**Density of W2MoO9 (Cmmm) as a function of biaxial strain in the (001) plane**

We search for the biaxial strain in the (001) plane that brings the density of W2MoO9 (Cmmm) to 5.70 g/cm³ ± 0.02 g/cm³, using PET-OMAD-S in UPET 0.3.1. The accessible settings are limited to -1.6, -0.8, 0, +0.8 and +1.6 %.

A first calculation at 0 % returns 5.60 g/cm³. Because stretching a crystal usually lowers its density, a value that is too low points to −1.6 % as the next setting. That run gives 5.78 g/cm³. A straight line through the two latest results crosses the target at roughly −0.89 %. With −0.8 % as the nearest available setting, the run gives 5.69 g/cm³. This meets the target within the tolerance, which ends the search.